### Band gap of Cs2YAgF6 (Fm-3m) as a function of biaxial strain in the (110) plane

This entry tracks a search over biaxial strain in the (110) plane for Cs2YAgF6 (Fm-3m). The target is a band gap of 3.786 eV within 0.005 eV, and each run uses r2SCAN in the unnamed code. Only 0, +1.5, +3 and +4.5 % are available as settings for the runs.

The search starts at 0 %, which gives 3.892 eV. With the starting run at the edge of the range and its value too high, all remaining candidates lie on one side. Result for +3 %: 3.808 eV. Going further in the same direction, to +4.5 %, gives 3.789 eV, since the last step did not go far enough. This meets the tolerance. Search finished.